Which of 15 crystals of space group R-3m has a phonon-limited resistivity at 300 K of 27.3 μΩ cm, within 0.9 μΩ cm? To find out, I calculated the phonon-limited resistivity at 300 K with r2SCAN in the unnamed plane-wave code for one candidate after another. Here are the candidates with their Drude plasma energy, as found in earlier calculations:

| candidate | Drude plasma energy (eV) |
|---|---|
| YZrN2 | 6.15 |
| Hf2Al3Ni | 3.84 |
| Ti2C | 3.76 |
| Sc2PSe | 4.42 |
| Au | 9.00 |
| LaZrN2 | 5.38 |
| TiAlC2 | 5.75 |
| Al2SbP | 6.41 |
| PtIr | 8.59 |
| PdIrO2 | 3.06 |
| AlAg | 8.03 |
| Ta2Al3Co | 3.39 |
| ScZrN2 | 6.52 |
| Sc2GeS | 2.85 |
| Ta3Mo2 | 5.64 |

Among crystals of space group R-3m, the earlier calculations mostly pair a higher Drude plasma energy with a lower phonon-limited resistivity at 300 K. I applied this rule only to crystals of space group R-3m when choosing the next candidate.

I calculated Al2SbP first. The result was 20.3 μΩ cm. Since the result was too low, the next candidate needed a lower Drude plasma energy. I chose LaZrN2, with 5.38 eV, and got 21.0 μΩ cm. Too low. I picked Hf2Al3Ni next, with a lower Drude plasma energy of 3.84 eV, and obtained 27.9 μΩ cm. That matches the target of 27.3 μΩ cm within the tolerance, which makes this crystal the one sought. The search took three runs.